Screening films that contain germanium for a given ionisation energy

Among 10 films that contain germanium, I looked for one with an ionisation energy of 5.433 eV (within 0.070 eV), calculating candidates one by one with HSEsol in VASP 6.6.1. The crystal structures had been relaxed with PBEsol before these calculations. Listed here is the band gap of each candidate, as obtained in earlier calculations.

```
candidate	crystal structure	film	band gap (eV)
Ge2SnSe3(010)	Cm	6.0 Å	1.028
Ge15P2N18(0001)	–	8 Å, P at the surface	2.098
GeTe(11-20)	R3m	16.6 Å	0.922
Ge15As2N18(0001)	–	8 Å, As at the surface	2.002
Cd3Ge5Pb2N10(11-20)	–	8 Å, Pb at the surface	1.435
SiGeSn2(11-20)	R3m	6.4 Å, H-capped	1.785
Cd3Hg2Ge5N10(11-20)	–	8 Å, Hg at the surface	0.922
SiGe(001)	Pmma	16.6 Å, H-capped	1.417
SiGeN2O(010)	Cm	6.0 Å	3.327
MgGeO3(0001)	R-3	4.6 Å	4.846
```

Earlier results for films that contain germanium show that those with a larger band gap mostly also have a higher ionisation energy, and this is used to guide the choice of candidates. The first candidate is GeTe(11-20), with a calculated ionisation energy of 4.950 eV. Since the result is below the target, I chose a crystal with a larger band gap, namely Cd3Ge5Pb2N10(11-20) (1.435 eV), which gave 5.406 eV. This crystal is therefore the one that was sought.